Task: find the strain along [110] under uniaxial stress at which Ba2Tl2CuO6 (I4/mmm) has a volume per atom of 16.061 Å³ ± 0.020 Å³, using PET-MAD-S 1.6 in UPET. Calculations are limited to the settings 0, +1.5, +3 and +4.5 %.

We start at +3 % and obtain 16.177 Å³. The current result is too high. Because stretching a crystal usually gives it more volume, the step goes to 0 %. It gives 15.944 Å³.

From a straight line through the last two points, the target lies at about +1.5 %. At +1.5 %, the nearest available setting, the run gives 16.057 Å³. That meets the target 16.061 Å³ within the tolerance. Search complete after three runs.

All runs described above appear below in the order in which they were carried out.

```
strain (%),volume per atom (Å³)
3,16.177
0,15.944
1.5,16.057
```